Finding the strain along [100] under uniaxial stress that gives ZnWO4 (P2/c) a target transverse strain

The question here is which strain along [100] under uniaxial stress brings the transverse strain of ZnWO4 (P2/c) to −0.25 % within 0.05 %, and we address it with PBEsol in VASP 6.6.1. Only the settings -1.5, -0.75, +0.75 and +1.5 % were available for the calculations, and any answer must be drawn from them.

At −0.75 %, the initial run gives 0.25 %. The value so far was too high. Because a crystal that is stretched in one direction usually shrinks across it, the next run used +1.5 %, which gave −0.48 %.

Following a linear estimate of about +0.79 % from the last two runs, we take the closest available setting, +0.75 %, which gives −0.24 %. The value is therefore acceptable, and the search concludes after three runs in total.